Among 10 crystals of four elements, we look for a transverse speed of sound of 3.274 km/s within 0.090 km/s, computing each candidate with PET-OMat-S in UPET 0.3.1. Before the search starts, we list the volume per atom of each candidate from earlier calculations.

| candidate | structure | volume per atom (Å³) |
|---|---|---|
| TiNiWMo | F-43m | 14.7 |
| Na3SbSe3S | R3m | 26.5 |
| Ge2SnPb2C | I-4m2 | 27.3 |
| AlGaIn2P4 | Pmm2 | 23.5 |
| HfNi2PtSi4 | Pm | 14.7 |
| CoCu2GeTe4 | I-42m | 26.7 |
| HfTiCrN3 | I4mm | 10.2 |
| Nb4WCN4 | P3m1 | 11.1 |
| Ta6AlSiC4 | P-6m2 | 13.2 |
| Mg2AlCuTe4 | I-42m | 31.1 |

Among crystals of four elements, a larger volume per atom has mostly gone together with a lower transverse speed of sound in earlier results, and the search makes use of this.

The search opens with CoCu2GeTe4. Its transverse speed of sound is 1.520 km/s.

The result lies below the target. We move to a smaller volume per atom and choose Ta6AlSiC4 (13.2 Å³), which yields 3.321 km/s.

The value meets the target of 3.274 km/s within the tolerance, so this crystal is the one we want.